Finding a crystal with a chosen density among crystals that contain calcium

Which of 9 crystals that contain calcium had a density of 1.9 g/cm³, within 0.2 g/cm³? To find out, we calculated the density of one candidate at a time, using r2SCAN in the unnamed code. Before starting, we collected the known mean atomic mass of each candidate in a table.

| candidate | mean atomic mass (u) |
|---|---|
| Ca2MgS3 (Cc) | 33.4 |
| Ca2ZnTe3 (P6_322) | 88.1 |
| Ba4CaZr5O15 (Cmmm) | 51.4 |
| Ca2TiSnO6 (Fm-3m) | 34.3 |
| CsCaBr3 (P6_3/mmc) | 82.5 |
| CaPt2P2 (I4/mmm) | 98.4 |
| CaSO4 (F-43m) | 22.7 |
| Ca4BiSbO (I4mm) | 72.4 |
| CaTe (rock salt) | 83.8 |

Among crystals that contain calcium, a higher mean atomic mass had mostly gone together with a higher density in earlier results. This pattern helped us decide which candidate to try.

As the first candidate we took CaSO4. The result was 1.5 g/cm³. We were below the target. Following the rule of thumb, we tried Ca2MgS3, whose mean atomic mass of 33.4 u is higher. The result was 2.0 g/cm³. This crystal met the target of 1.9 g/cm³ within the tolerance, so we stopped.